# Screening of tantalum-doped crystals that contain oxygen for change in volume per atom

The task is to identify which of 11 tantalum-doped crystals that contain oxygen has a change in volume per atom of -1.27 %, within 0.10 %. The change in volume per atom is calculated for one candidate at a time with r2SCAN in VASP.

Values of the distance to the site's neighbours from earlier calculations are available for all candidates and are tabulated below.

\begin{tabular}{lrrr}
\hline
candidate & crystal structure & defect & mean distance to neighbours (Å) \\
\hline
Ir3RuO8 & Cmmm & Ta-doped, cell of 24 atoms & 1.981 \\
Zr3GeO8 & I-42m & Ta-doped, cell of 24 atoms & 1.976 \\
SiGeO4 & Cmmm & Ta-doped, cell of 24 atoms & 1.994 \\
YVO4 & I4\_1/amd & Ta-doped, cell of 36 atoms & 1.841 \\
Re3MoO12 & Pmmm & Ta-doped, cell of 32 atoms & 1.959 \\
Hf2GeSnO8 & Immm & Ta-doped, cell of 36 atoms & 2.014 \\
ZrGeO4 & I4\_1/a & Ta-doped, cell of 24 atoms & 2.171 \\
HfTiO4 & P2\_12\_12 & Ta-doped, cell of 24 atoms & 1.993 \\
Ba2HfPbO6 & Fm-3m & Ta-doped, cell of 40 atoms & 2.028 \\
Ba2ZnWO6 & Fm-3m & Ta-doped, cell of 40 atoms & 1.996 \\
ThGeO4 & I4\_1/amd & Ta-doped, cell of 36 atoms & 2.244 \\
\hline
\end{tabular}

Within tantalum-doped crystals that contain oxygen, earlier results show a smaller change in volume per atom for most of those with a larger distance to the site's neighbours. This serves as a guide in choosing among the candidates.

1. The first candidate is Ta-doped Ba2HfPbO6, whose change in volume per atom comes out as 0.03 %.
2. The result lies above the target, so Ta-doped ZrGeO4 is taken next because of its larger distance to the site's neighbours of 2.171 Å. It gives -1.22 %.

This is the crystal that was sought, and the search ends.